Searching crystals of space group P-4m2 for a target band gap

We search 8 crystals of space group P-4m2 for a band gap of 1.362 eV, within 0.080 eV, calculating one candidate at a time with PBEsol in GPAW. We take the crystal structures as relaxed beforehand with PBE, and compute everything here on top of them. We already know the mean atomic mass of every candidate, so we list it here:

| candidate | mean atomic mass (u) |
|---|---|
| HfTi3O8 | 38 |
| ZrHfSi4Sn2O16 | 36 |
| Hg2SeS | 128 |
| Ti4Ni3P8 | 41 |
| Al2AsP | 40 |
| Hf4Ni3P8 | 76 |
| Zr4Ni3P8 | 53 |
| SiSnC2 | 43 |

Here the mean atomic mass helps us. For crystals of space group P-4m2, earlier results show that a higher mean atomic mass mostly means a smaller band gap, so we pick candidates accordingly. First up is Ti4Ni3P8. It comes out at 0.000 eV. The result is below the target, so we go for a lower mean atomic mass. With ZrHfSi4Sn2O16, at 36 u, we get 2.541 eV. Since we're above the target, we try Al2AsP, with its higher mean atomic mass of 40 u. It gives 1.390 eV. That is the one we want, so we stop the search after three runs.